Selecting a crystal by band gap from crystals of space group P1 that contain sulfur

The goal is a band gap of 0.4 eV, with a tolerance of 0.1 eV. We go through 11 crystals of space group P1 that contain sulfur one at a time and calculate the band gap with PBE+D3(BJ) in GPAW 26.7.0. Earlier calculations give the mean nearest-neighbour distance of each candidate, as listed below.

```
candidate   mean nearest-neighbour distance (Å)
ZnCdAsPS6                                2.2106
ZrSn3Se3S5                               2.5838
Se8S                                     2.3836
Si2Se3S                                  2.2252
SnSeS                                    2.6235
NbWMoS6                                  2.4093
Mo3Se2S4                                 2.4256
TaNbW2S8                                 2.4202
Se2S7                                    2.1236
SeS                                      2.2077
Se5S4                                    2.2643
```

Earlier results for crystals of space group P1 that contain sulfur show that those with a larger mean nearest-neighbour distance mostly have a smaller band gap. This guides the choice of the next candidate.

The search begins with Se5S4. Its band gap comes out at 1.0 eV.

To bring the result down toward the target, we choose a larger mean nearest-neighbour distance: Mo3Se2S4 with 2.4256 Å, giving 0.7 eV.

A straight line through the last two results puts the target at a mean nearest-neighbour distance of about 2.5869 Å. Of the remaining candidates, ZrSn3Se3S5 comes nearest (2.5838 Å) and gives 0.4 eV.

This crystal matches the target of 0.4 eV, so no further candidate is needed.